# Searching among crystals that contain oxygen for a target density of states at the Fermi level

The task is to find which of 12 crystals that contain oxygen has a density of states at the Fermi level of 0.235 states/eV per atom, within 0.020 states/eV per atom. The density of states at the Fermi level is calculated one candidate at a time with LDA in VASP. The structures were not relaxed with the same method. That step had been done with PBEsol beforehand.

What we did know from the start is the mean atomic mass of each crystal:

| candidate | structure | mean atomic mass (u) |
|---|---|---|
| Zr3O | R-3c | 72.42 |
| VPb2BiO6 | P4/mmm | 77.03 |
| MgCrO2 | R-3m | 27.07 |
| Pb2BiAsO6 | P4/mmm | 79.43 |
| TaPb2BiO6 | P4/mmm | 90.03 |
| MgFeO2 | R-3m | 28.04 |
| MgCoO2 | R-3m | 28.81 |
| MgCuO2 | R-3m | 29.96 |
| Sr2ZrRuO6 | I4/m | 46.35 |
| Pb2BiPO6 | P4/mmm | 75.03 |
| NbPb2BiO6 | P4/mmm | 81.23 |
| RuWO5 | Amm2 | 52.13 |

Among crystals that contain oxygen, a higher mean atomic mass has mostly gone with a lower density of states at the Fermi level in earlier results. I used that to guide the choice.

The first candidate is TaPb2BiO6, and its density of states at the Fermi level comes out at 0.199 states/eV per atom.

This is less than the target, which points toward a lower mean atomic mass. NbPb2BiO6, with 81.23 u, gives 0.217 states/eV per atom.

That does it: NbPb2BiO6 gives 0.217 states/eV per atom, within range of 0.235 states/eV per atom, after two runs in total.